### Selecting crystals of space group R-3c by their density: a worked example

Which of 10 crystals of space group R-3c has a density of 6.901 g/cm³, within 0.080 g/cm³? The density is calculated for one candidate at a time with SevenNet-0 in SevenNet 0.13.0. The following table shows each candidate with its known mean atomic mass.

| candidate | mean atomic mass (u) |
|---|---|
| Ni2O3 | 33.08 |
| CdTiO3 | 41.65 |
| YBO3 | 29.54 |
| YAlO3 | 32.78 |
| LaInO3 | 60.35 |
| CuIrO3 | 60.75 |
| YGaO3 | 41.33 |
| GaInO3 | 46.51 |
| ScNiO3 | 30.33 |
| MnCO3 | 22.99 |

The choice is guided by earlier results for crystals of space group R-3c. In these, the crystals with a higher mean atomic mass mostly also have a higher density. Starting with MnCO3, we obtain 3.550 g/cm³. The result is below the target. The next choice is a crystal with a higher mean atomic mass: GaInO3, at 46.51 u. It gives 6.846 g/cm³. The value is within the tolerance. This crystal is therefore the one sought, and the search ends after two runs.